Here's the question. At what strain along [0001] under uniaxial stress does the volume per atom of TiNbCrN3 (P-3m1) reach 9.535 Å³, within 0.006 Å³? We answer it with PBEsol calculations in VASP. The choices are 0, +1.2, +2.4 and +3.6 %. Those are the only settings we can run.

At 0 %, the result is 9.413 Å³. That's our starting point. Right now we are too low. Here is the physics: stretching a crystal usually gives it more volume. That points to +1.2 %. The result is 9.453 Å³. A linear estimate from the last two runs says about +3.7 %. Closest available is +3.6 %. It gives 9.533 Å³. That is inside the tolerance. We end the search after three runs.

The table below lists every run so far, in order.

```json
[
  {"strain (%)": 0, "volume per atom (Å³)": 9.413},
  {"strain (%)": 1.2, "volume per atom (Å³)": 9.453},
  {"strain (%)": 3.6, "volume per atom (Å³)": 9.533}
]
```